Question: which of 11 crystals that contain lanthanum has a formation energy of -2.8356 eV/atom, within 0.1000 eV/atom? The formation energy is calculated for one candidate at a time with PBEsol in GPAW.

The mean atomic mass of every candidate is already known and is listed below.

```
candidate             mean atomic mass (u)
La2TiNiO6 (Fm-3m)                     48.0
LaCeCu4 (F-43m)                       88.9
Ba3LaTaAl3O12 (Amm2)                  50.2
La2CoO4 (I4/mmm)                      57.2
LaHg (CsCl type)                     169.8
KLaHf2O6 (Pmm2)                       63.1
LaLuBiP (R3m)                        138.5
LaIr2Si2 (P4/nmm)                    115.9
CsLaTi2S6 (P-6m2)                     56.0
LaNbPb2O6 (P4/mmm)                    74.2
SrLa (R-3m)                          113.3
```

For crystals that contain lanthanum, earlier results link a higher mean atomic mass to a higher formation energy in most cases. The choice of candidates follows that trend.

LaHg was calculated first and gives -0.5430 eV/atom. That is too high, so a crystal with a lower mean atomic mass is next: LaCeCu4, with a mean atomic mass of 88.9 u. It gives -0.0369 eV/atom. Against expectation, LaCeCu4 lands further from the target. Mean atomic mass alone does not decide the outcome, and the search goes on. Next, La2TiNiO6, picked for its lower mean atomic mass of 48.0 u because the last value was too high. It returns -2.8384 eV/atom. Since this crystal fits, the search stops after three runs.